# Which of the crystals of space group Cmm2 has the wanted density of states near the Fermi level

Which of 12 crystals of space group Cmm2 has a density of states near the Fermi level of 1.62 states/eV per atom, within 0.05 states/eV per atom? The density of states near the Fermi level is calculated for one candidate at a time, with PBE in VASP.

For each candidate, earlier calculations provide the volume per atom. These values are given in the table.

| candidate | volume per atom (Å³) |
|---|---|
| Cu3AsSe2S2 | 20.5 |
| Zn3Cd3Te2C2 | 20.8 |
| FeCo7 | 10.9 |
| NaRu2BiO6 | 12.5 |
| Ni3Pd5 | 13.8 |
| Ta3Ge2PbC2 | 20.3 |
| Ta3NbWMo3 | 16.9 |
| MnCo7 | 11.1 |
| NbWMo2 | 16.4 |
| Nb2WMo3 | 16.5 |
| Hf3Ge2PbC2 | 22.3 |
| Ni3Rh5 | 13.0 |

Earlier results for crystals of space group Cmm2 show a trend. Those with a larger volume per atom mostly have a lower density of states near the Fermi level. We use this to guide the choice.

For Hf3Ge2PbC2, the first candidate, the calculated density of states near the Fermi level is 0.60 states/eV per atom. Since the value is too low, we move to a smaller volume per atom. The candidate is Ni3Pd5 (13.8 Å³), which gives 1.62 states/eV per atom. The value fits the target within the tolerance. The search ends after two runs.